## Searching crystals of space group C2/m that contain oxygen for a target bulk modulus

The task: find one of 11 crystals of space group C2/m that contain oxygen whose bulk modulus is 133.17 GPa, within 2.00 GPa. We calculate candidates one by one with MACE-MPA-0 in MACE. Here is the formation energy of each candidate, as known from earlier calculations.

| candidate | formation energy (eV/atom) |
|---|---|
| BaSrCuO3 | −2.13 |
| LaTaPb2O6 | −2.48 |
| NaLiTi2O4 | −2.65 |
| Bi4PClO4 | −1.02 |
| YCu3Au2O6 | −0.97 |
| Bi4TeSeO4 | −1.06 |
| Mg2SiSn2O8 | −2.22 |
| Mg4SiSnO8 | −2.59 |
| In2SiGeO7 | −2.10 |
| GaInAu2O4 | −1.17 |
| YAl3O6 | −3.21 |

Among crystals of space group C2/m that contain oxygen, a higher formation energy mostly goes with a lower bulk modulus, as earlier results show. This guides our next pick.

The first candidate is Mg2SiSn2O8. Its bulk modulus comes out as 105.19 GPa.

The value falls short. We choose YAl3O6, whose formation energy of −3.21 eV/atom is lower. The calculation yields 137.88 GPa.

This is too high. So we pick a crystal with a higher formation energy: NaLiTi2O4, with −2.65 eV/atom. It gives 132.49 GPa.

This crystal meets the target. No further calculation is needed.